Calculations with PET-OMat-S in UPET 0.3.1 are used to locate the biaxial strain in the (001) plane at which the volume per atom of Fe6CoPt (P4/mmm) reaches 12.520 Å³ to within 0.010 Å³. Runs are limited to 0, +1, +2 and +3 %, and no intermediate settings are available.

The first run, at 0 %, gives 12.343 Å³. Physically, stretching a crystal usually gives it more volume. As the value so far is too low, the next run was made with +1 %, which yields 12.430 Å³. The last two results define a straight line that meets the target at about +2.0 %. At +2 %, the nearest setting available, the value is 12.527 Å³. The target value is thus reached within the tolerance, and the search ends at this point.